Search among crystals that contain silicon for a given maximum zone-centre phonon frequency without LO shift

Using PBEsol in VASP, the maximum zone-centre phonon frequency without LO shift is calculated for candidates from 13 crystals that contain silicon in turn until one lies within 30.00 cm⁻¹ of 1021.80 cm⁻¹.

The table lists the mean nearest-neighbour distance of each candidate, taken from earlier calculations.

| candidate | mean nearest-neighbour distance (Å) |
|---|---|
| NiAuSi4 (P4/mmm) | 2.399 |
| SiSn3O8 (Cmmm) | 1.910 |
| Si3Sn5 (P-43m) | 2.638 |
| YAl2Si2 (P-3m1) | 2.581 |
| SrCu2Si2 (I4/mmm) | 2.564 |
| CrSi2 (P6_422) | 2.453 |
| SiO2 (P4_32_12) | 1.620 |
| Si3C (P-3m1) | 2.017 |
| Co2NiSi (Heusler) | 2.376 |
| SiO2 (P3_121) | 1.621 |
| NbWMoSi6 (Fmm2) | 2.614 |
| Mo3Si (Pm-3n) | 2.503 |
| LaNbSi2O8 (I-4m2) | 1.745 |

The candidates are crystals that contain silicon. For such crystals that contain silicon, earlier results link a larger mean nearest-neighbour distance with a lower maximum zone-centre phonon frequency without LO shift in most cases. The choice relies on this link. The first candidate is SiO2 (P3_121), with a maximum zone-centre phonon frequency without LO shift of 1140.30 cm⁻¹. The result is too high, so the next candidate has a larger mean nearest-neighbour distance: LaNbSi2O8, at 1.745 Å. It gives 1031.15 cm⁻¹. With this result the target of 1021.80 cm⁻¹ is met, and the search stops after two runs.